At which pressure does the shortest interatomic distance of PtS2 (CdI2 type) reach 2.379 Å, within 0.001 Å? I answer this with PBE+D3(BJ) calculations in the unnamed plane-wave code. I can run calculations only at the following settings: -1, 0, 0.3, 0.7, 1.5, 3, 5 and 7.5 GPa.

I start at 0 GPa and obtain 2.395 Å. The value so far is too high. Since pressure usually brings the atoms closer together, I moved to 0.3 GPa, which gives 2.394 Å. Drawing a straight line through the last two results puts the target near 4.80 GPa. At 5 GPa, the nearest setting, I obtain 2.379 Å. This result lies within the tolerance of the target, and I stop after three runs.

Below are the runs described above, listed from first to last.

| pressure (GPa) | shortest distance (Å) |
|---|---|
| 0 | 2.395 |
| 0.3 | 2.394 |
| 5 | 2.379 |